From 12 films that contain mercury, a crystal is to be identified whose minimum direct gap is 1.139 eV, within 0.040 eV. The minimum direct gap is obtained one candidate at a time from PBE calculations in VASP 6.6.1. Earlier calculations provide the mean nearest-neighbour distance for every candidate, as shown below.

\begin{tabular}{lrrr}
\hline
candidate & crystal structure & film & mean nearest-neighbour distance (Å) \\
\hline
Zn2Hg3Te4Se(010) & Cm & 6.7 Å & 2.645 \\
ZnCdHg2S4(010) & Cm & 6.2 Å & 2.421 \\
ZnHg4Te5(100) & I-4m2 & 4.6 Å & 2.741 \\
Cd3HgSe2S2(010) & Cm & 10.8 Å & 2.566 \\
ZnHgS2(11-20) & P3m1 & 6.0 Å & 2.352 \\
Na2HgO2(100) & I4/mmm & 3.5 Å & 2.069 \\
Hg3TeSeS(11-20) & P3m1 & 6.7 Å & 2.632 \\
HgSe(110) & zinc blende & 8.9 Å & 2.632 \\
ZnCdHgS3(11-20) & P3m1 & 6.1 Å & 2.407 \\
Cd2HgTe3(100) & I-4m2 & 7.1 Å & 2.823 \\
Mg2CdHgTe4(010) & Cm & 11.7 Å & 2.798 \\
CdHgSeS(11-20) & – & 9 Å, S at the surface & 2.535 \\
\hline
\end{tabular}

Among films that contain mercury, the minimum direct gap has in earlier results mostly fallen as the mean nearest-neighbour distance rises, and the search is guided accordingly.

The first candidate is CdHgSeS(11-20), whose minimum direct gap comes out as 1.199 eV. The value is too high. Taking Cd3HgSe2S2(010) next, whose mean nearest-neighbour distance is 2.566 Å and thus larger, gives 1.163 eV. At 1.163 eV, the result for Cd3HgSe2S2(010) meets the target of 1.139 eV, and the search is complete after two runs.